To find which of 12 crystals that contain tin reaches a density of 9.3 g/cm³ within 0.2 g/cm³, the candidates are calculated in turn with PW91 in VASP 6.6.1. Each candidate's mean atomic mass is already known. The table below lists these values.

<table>
<tr><th>candidate</th><th>structure</th><th>mean atomic mass (u)</th></tr>
<tr><td>Zn4SnTe4Se</td><td>P4mm</td><td>96.96</td></tr>
<tr><td>SnSb</td><td>rock salt</td><td>120.23</td></tr>
<tr><td>Si3Ge4Sn</td><td>P-4m2</td><td>61.69</td></tr>
<tr><td>NiCuAgSn</td><td>F-43m</td><td>87.20</td></tr>
<tr><td>HfSnSe4</td><td>P-4m2</td><td>102.18</td></tr>
<tr><td>In7Au4Sn</td><td>P-43m</td><td>142.53</td></tr>
<tr><td>GeSn3</td><td>P-4m2</td><td>107.19</td></tr>
<tr><td>InAg2Sn</td><td>Cmmm</td><td>112.32</td></tr>
<tr><td>Si2Sn</td><td>I4/mmm</td><td>58.29</td></tr>
<tr><td>SrCaSn2O6</td><td>Fm-3m</td><td>46.11</td></tr>
<tr><td>SiGeSn2</td><td>P-4m2</td><td>84.53</td></tr>
<tr><td>SiGe6Sn5</td><td>P31m</td><td>88.12</td></tr>
</table>

In earlier results for crystals that contain tin, the density mostly rises with the mean atomic mass, so that a higher mean atomic mass goes with a higher density. The candidates are chosen accordingly.

The first crystal to be calculated is Si3Ge4Sn, and the result is 4.3 g/cm³.

The result is below the target. The search therefore moves to a crystal with a higher mean atomic mass, In7Au4Sn (142.53 u), which gives 9.4 g/cm³.

This value matches 9.3 g/cm³ within the tolerance, so this crystal is the one that was looked for.